Picking out a crystal with the right density from crystals of three elements

Among 15 crystals of three elements, we look for one whose density comes to 11.0 g/cm³, allowing 0.3 g/cm³ either way. We calculate the density with PET-OMAD-S in UPET, one crystal at a time. The following table gives the mean atomic mass of each candidate. These values are known before the search begins.

| candidate | structure | mean atomic mass (u) |
|---|---|---|
| ZrHf3Mo8 | R3m | 116.19 |
| TaNb2N3 | Cm | 68.13 |
| Ga3B2Sb5 | R3m | 83.96 |
| Li2HF | C2/m | 8.47 |
| AlB3P4 | P-43m | 22.91 |
| Ga2BAs3 | P3m1 | 62.50 |
| AlBiO3 | R3c | 56.79 |
| Zn6HgTe7 | R3m | 106.15 |
| CdAg5Pb2 | Pmm2 | 133.27 |
| Hg5Te3Se2 | R3m | 154.37 |
| RbLaO2 | R-3m | 64.09 |
| ZrHfO4 | I-4m2 | 55.62 |
| HfTiN2 | P-6m2 | 63.59 |
| Ba2ClF3 | Pn-3m | 61.18 |
| Ga2PN | C2/m | 46.11 |

Earlier results for crystals of three elements show that those with a higher mean atomic mass mostly have a higher density as well. We can use this to guide our choice among the candidates.

First we take Ba2ClF3, for which the density is 4.3 g/cm³.

Too low. So the next pick has a higher mean atomic mass. CdAg5Pb2, with 133.27 u, gives 11.0 g/cm³.

That is within the tolerance, which means we have found the crystal we wanted.